For BiO2 (P4_2/mnm), the pressure is varied until the density comes to 8.39 g/cm³ within 0.02 g/cm³. Method: MACE-MPA-0, program: MACE. Runs are possible only at the following settings: 0, 2, 4 and 8 GPa.

A first run at 4 GPa gives 8.65 g/cm³. Because pressure raises the density, and the value obtained so far is too high, the search was moved to 2 GPa. This run gave 8.53 g/cm³.

By a straight line through the two latest results, the target lies at about -0.3 GPa. The run at 0 GPa, nearest to it, gives 8.39 g/cm³. This is within the tolerance, and the search ends.